## Candidates among crystals of space group Pmm2 that contain nitrogen for a specified density of states near the Fermi level

Question: which of 13 crystals of space group Pmm2 that contain nitrogen reaches a density of states near the Fermi level of 0.45 states/eV per atom, within 0.01 states/eV per atom? I compute candidates one by one using r2SCAN in VASP. Earlier calculations give the volume per atom of each candidate:

| candidate | volume per atom (Å³) |
|---|---|
| AlGaBiN | 19.5 |
| VMoN2 | 9.3 |
| TaNbWMoN4 | 10.5 |
| In4AsN3 | 18.2 |
| AlGa3SbN3 | 15.8 |
| NbW3C2N2 | 10.5 |
| TaWMo2N4 | 10.3 |
| AlGaSbN | 18.5 |
| GaInSbN | 21.0 |
| NbWCN | 10.7 |
| AlGaAsN | 16.1 |
| TaWN2 | 10.5 |
| In4SbAs2N | 26.1 |

For crystals of space group Pmm2 that contain nitrogen, earlier results show volume per atom and density of states near the Fermi level mostly moving in opposite directions: a larger volume per atom usually means a lower density of states near the Fermi level. I pick candidates accordingly. Starting with TaWN2, I obtain 0.38 states/eV per atom. Below the target, so the next candidate should have a smaller volume per atom. VMoN2, at 9.3 Å³, gives 0.47 states/eV per atom. The linear estimate from the last two runs is a volume per atom near 9.6 Å³. The closest remaining candidate is TaWMo2N4, at 10.3 Å³. It gives 0.45 states/eV per atom. It matches the target of 0.45 states/eV per atom, and I stop after three runs.